Searching crystals of space group P4/mmm for a target density

We look for a crystal with a density of 6.5 g/cm³, give or take 0.2 g/cm³, among 12 crystals of space group P4/mmm. The density is computed for one candidate after another, with r2SCAN+rVV10 in the unnamed code.

The mean atomic mass of each candidate is known beforehand and is shown below.

| candidate | mean atomic mass (u) |
|---|---|
| Ba2ZrMnO6 | 52 |
| Sr3ZnFe2O6 | 45 |
| ZnPb3O4 | 94 |
| TaInGe2O6 | 54 |
| Sr6GaBiO2 | 84 |
| TaInSn2O6 | 63 |
| K2BrCl | 48 |
| RbKNb2O6 | 41 |
| Ba2VInO6 | 54 |
| TaInPb2O6 | 81 |
| SrTiAl2O6 | 29 |
| TlBi | 207 |

For crystals of space group P4/mmm, earlier calculations suggest that the mean atomic mass and the density tend to rise together: a higher mean atomic mass mostly means a higher density. That guides which candidate to try. Our first calculation is for ZnPb3O4 and gives 9.2 g/cm³. The value lies above the target, and RbKNb2O6, whose mean atomic mass of 41 u is lower, is tried next. The result is 5.2 g/cm³. That is too low, so a crystal with a higher mean atomic mass is next: TaInSn2O6, whose mean atomic mass is 63 u. It gives 7.7 g/cm³. Drawing a straight line through the last two points, the target should sit at a mean atomic mass near 52 u. The closest remaining candidate is Ba2ZrMnO6 at 52 u, which gives 6.5 g/cm³. That matches the target of 6.5 g/cm³, and the search ends after four runs.